This protocol describes a search for the biaxial strain in the (001) plane at which the volume per atom of InAg2IN2 (I-4m2) equals 18.40 Å³ within 0.01 Å³. All runs use SevenNet-0 in SevenNet. No settings other than 0, +0.5, +1 and +1.5 % can be used for a run.

At +1 %, the first calculation gives 18.33 Å³.

Known from physics: stretching a crystal usually gives it more volume. With the current value too low, the search moves to +1.5 % and obtains 18.40 Å³. This lies within the tolerance around the target of 18.40 Å³, so the search ends after two runs.